On the maximum gap near the Fermi level of antimony-doped crystals and the choice of a crystal with a set value

The question is which of 11 antimony-doped crystals has a maximum gap near the Fermi level of 2.43 eV, within 0.09 eV. The maximum gap near the Fermi level is calculated with r2SCAN in VASP, one candidate at a time. Values of the distance to the site's neighbours from earlier calculations are available for all candidates and are given in the table.

```
candidate  crystal structure                             defect  mean distance to neighbours (Å)
Si3Ge3N8                Imm2         Sb-doped, cell of 28 atoms                             2.07
ZnSnP2                 I-42d         Sb-doped, cell of 32 atoms                             2.61
SiTe2                      –  Sb-doped, sheet, cell of 24 atoms                             2.89
Si3Ge                 Pmc2_1         Sb-doped, cell of 32 atoms                             2.58
CaMg2Bi2               P-3m1         Sb-doped, cell of 30 atoms                             3.06
MgTiO3                   R3c         Sb-doped, cell of 40 atoms                             2.00
Si5Ge6Sn                  Pm         Sb-doped, cell of 24 atoms                             2.61
Al5As2P3                 R3m         Sb-doped, cell of 30 atoms                             2.59
Pb5Se4S                 R-3m         Sb-doped, cell of 30 atoms                             2.94
Ba2ZrTiO6              Fm-3m         Sb-doped, cell of 40 atoms                             2.12
ScAgS2                   R3m         Sb-doped, cell of 28 atoms                             2.88
```

For antimony-doped crystals, earlier calculations indicate that the maximum gap near the Fermi level is mostly smaller where the distance to the site's neighbours is larger. The search made use of this.

1. The search begins with Sb-doped Si3Ge, which gives 0.28 eV.
2. The result lies below the target, and the search moves to a smaller distance to the site's neighbours. For Sb-doped MgTiO3 (2.00 Å) the calculation yields 3.30 eV.
3. Drawing a straight line through the last two points suggests a distance to the site's neighbours of roughly 2.17 Å, and Sb-doped Ba2ZrTiO6, at 2.12 Å, is the closest candidate left. Its value is 1.76 eV.
4. A linear estimate from the two latest results places the target near a distance to the site's neighbours of 2.07 Å. The nearest remaining crystal is Sb-doped Si3Ge3N8 (2.07 Å), which yields 2.42 eV.

The target is reached by Sb-doped Si3Ge3N8, whose value is 2.42 eV.